This search aims to identify, among 11 crystals that contain zinc, one whose band gap equals 4.42 eV within 0.09 eV. The band gap of each candidate is computed individually with PBE in SIESTA 5.4.2. Structural relaxation had been performed separately, with PBEsol, before the values reported here were computed. For all candidates, the mean atomic mass is available beforehand, as listed below.

| candidate | mean atomic mass (u) |
|---|---|
| Zn3PbS4 (R3m) | 66 |
| Sc2Zn3O6 (R3m) | 35 |
| MgZn2CdO4 (Amm2) | 41 |
| LiZnPO4 (Pnma) | 24 |
| Zn3Pb2SeS4 (R3m) | 82 |
| ZnCdGe2O6 (R3) | 42 |
| MgZnGe2O4 (P3m1) | 37 |
| TiZn (CsCl type) | 57 |
| Zn2SnO4 (spinel) | 45 |
| MnZnO2 (Cm) | 38 |
| ZrZn4As2P2 (P4/mmm) | 63 |

The choice of the next candidate is guided by earlier results for crystals that contain zinc, in which a higher mean atomic mass is mostly accompanied by a smaller band gap. The first candidate is ZrZn4As2P2, with a calculated band gap of 0.00 eV. Because the result lies below the target, the choice falls on a crystal with a lower mean atomic mass, namely LiZnPO4 (24 u). The calculated value is 4.43 eV. After two runs, LiZnPO4 is found to meet the target, with 4.43 eV.